At which biaxial strain in the (001) plane does the volume per atom of ZrTiPb2O6 (I4/m) reach 12.725 Å³, within 0.040 Å³? Calculations with PBEsol in VASP answer this. Runs are possible only at -1.5, 0, +1.5 and +3 %.

The search begins with a run at 0 %, which gives 12.980 Å³.

So far the result is too high. Since stretching a crystal usually gives it more volume, the next run uses -1.5 %. The result is 12.749 Å³. This is close enough to the target of 12.725 Å³. The search is complete.